The question is at which shear strain between [0001] and [1-100] the band gap of Si6SnC7 (R3m) reaches 0.717 eV, within 0.008 eV. We answer it with PBE calculations in VASP. Runs exist for 0, +2.25, +4.5 and +6.75 %. Those are the only settings we can pick from.

The first run, at +4.5 %, gives 0.613 eV. The result is too low. To find out which direction helps, we make a second run at +6.75 %, which comes out at 0.559 eV. A linear estimate from the last two points puts the target near +0.2 %. So we go to 0 %, the closest available setting, and get 0.713 eV. This result is within the tolerance, which ends the search.